Finding the biaxial strain in the (001) plane that gives Si5SnC2 (Cm) a wanted mean nearest-neighbour distance

Using r2SCAN in VASP, we calculate the mean nearest-neighbour distance of Si5SnC2 (Cm) at several values of the biaxial strain in the (001) plane until it reaches 2.066 Å, within 0.002 Å. Calculations are available only at -3, -1.5, 0, +1.5 and +3 %, so the answer has to be chosen from among these settings.

At 0 %, the first run gives a value of 2.043 Å. We know that stretching a crystal usually moves its atoms apart. With the value so far too low, this tells us to continue with +1.5 %, and that run yields 2.055 Å. A straight line through the last two runs reaches the target at about +2.9 %. The nearest available setting is +3 %, which gives 2.067 Å. The result agrees with 2.066 Å to within the tolerance, and no further runs are needed.

Taken together, the runs described so far are these, listed in the order in which they were performed:

<table>
<tr><th>strain (%)</th><th>mean nearest-neighbour distance (Å)</th></tr>
<tr><td>0</td><td>2.043</td></tr>
<tr><td>1.5</td><td>2.055</td></tr>
<tr><td>3</td><td>2.067</td></tr>
</table>